The aim was to find, among 11 crystals that contain silicon, one whose density is 6.26 g/cm³ to within 0.20 g/cm³, calculating candidates one after another with PBE in CP2K.

We already had the mean atomic mass of each candidate, listed here.

| candidate | structure | mean atomic mass (u) |
|---|---|---|
| Si7Ge3SnC5 | Cm | 37.08 |
| TiIrSi2 | Pmn2_1 | 74.06 |
| Ti2SiGe | P2/m | 49.11 |
| TiCoPt2Si4 | Pm | 76.16 |
| MoSiGe | I4mm | 65.55 |
| Si3GeSn2 | Imm2 | 65.72 |
| Co2Ni3Si10 | I4/mmm | 38.32 |
| ZrSi4Ge4SnC2 | Pmm2 | 53.07 |
| ZrSiGe2 | Amm2 | 66.14 |
| SiSn2CO8 | C2 | 33.79 |
| SiGeSnPbO8 | P2 | 46.22 |

For crystals that contain silicon, earlier results show a higher density mostly where the mean atomic mass is higher, so this trend guides the search.

Starting with SiSn2CO8, we obtain 3.98 g/cm³. The result is under the target, so the next choice was ZrSi4Ge4SnC2, with its higher mean atomic mass of 53.07 u. It gives 4.52 g/cm³. This is too low, so we turned to a crystal with a higher mean atomic mass: ZrSiGe2, whose mean atomic mass is 66.14 u, gives 5.19 g/cm³. Too low, so a higher mean atomic mass was needed next. TiCoPt2Si4, with a mean atomic mass of 76.16 u, yields 8.63 g/cm³. The result exceeds the target, so the next choice was TiIrSi2, with its lower mean atomic mass of 74.06 u. It gives 8.61 g/cm³. Taken together, the results so far and the rule guiding the search place the wanted crystal at a mean atomic mass between 66.14 u and 74.06 u, but none of the remaining untried candidates falls in that range. The closest result was that of ZrSiGe2, at 5.19 g/cm³, so the search ends here after five runs without a match.